## Tuning the density of Cd5Te4Se (I4/mmm) by pressure

We determine the pressure for which the density of Cd5Te4Se (I4/mmm) comes to 7.66 g/cm³, within 0.02 g/cm³, by a sequence of calculations with PBEsol in VASP 6.6.1. At settings other than 0, 1, 2, 3 and 4 GPa, no runs could be done.

At 2 GPa, the first calculation yields 7.54 g/cm³. It is known that pressure raises the density. With the current value too low, the search therefore moves to 3 GPa, where the result is 7.65 g/cm³. Since this value satisfies the tolerance, the search terminates after two runs.